## Crystals that contain aluminium screened for minimum direct gap

We calculate the minimum direct gap of 11 crystals that contain aluminium one after the other with PBEsol in VASP, until a value lies within 0.100 eV of 0.882 eV.

The candidates and their volumes per atom, as obtained in earlier calculations, are as follows.

| candidate | structure | volume per atom (Å³) |
|---|---|---|
| Al6GaSb7 | I-4m2 | 29.239 |
| Y2AlIn2N5 | R-3m | 12.402 |
| Al7GaN8 | Pm | 10.574 |
| Al7InN8 | Pm | 11.012 |
| Al4Bi2SbP | Pmm2 | 27.974 |
| ScAl2GaN4 | I-4 | 11.587 |
| InAlN2 | Pmn2_1 | 12.733 |
| Al2PbS4 | Cccm | 22.502 |
| InAlN2 | P-4m2 | 12.766 |
| GaAl3N4 | P-43m | 10.697 |
| Al5As4P | Cm | 22.399 |

Within crystals that contain aluminium, earlier results link a larger volume per atom to a smaller minimum direct gap in most cases. Candidates are chosen with this in mind.

The search begins with Al7InN8, which gives 2.771 eV.

Too high. Next is Al2PbS4, whose volume per atom is larger at 22.502 Å³. Result: 2.592 eV.

The result exceeds the target. Moving to a larger volume per atom, we take Al6GaSb7 (29.239 Å³), which gives 0.910 eV.

With this result the crystal in question is found, after three runs.